Steering the maximum zone-centre vibration frequency of WO3 (P6/mmm) with the share of W replaced by Mo

This search looks for the share of W replaced by Mo that gives WO3 (P6/mmm) a maximum zone-centre vibration frequency of 872.6 cm⁻¹, within 5.0 cm⁻¹. Each run is a calculation with PBE in SIESTA. The calculations could be run only at 0, 33.3, 66.7 and 100 %.

A first run at 0 % returns 959.6 cm⁻¹. Starting at one end of the range gave a value above the target. The search can now only go in one direction. It continues with 66.7 %. The result there is 913.4 cm⁻¹. Right direction, not far enough. The search continues at 100 %, which yields 869.3 cm⁻¹. This meets the target closely enough, and the search ends. An exact 872.6 cm⁻¹ would lie at about 97.5 %, if we interpolate between the runs.

Here are all the runs, in the order they were carried out.

```json
[
  {"share replaced (%)": 0, "max. vibration at Γ (cm⁻¹)": 959.6},
  {"share replaced (%)": 66.7, "max. vibration at Γ (cm⁻¹)": 913.4},
  {"share replaced (%)": 100, "max. vibration at Γ (cm⁻¹)": 869.3}
]
```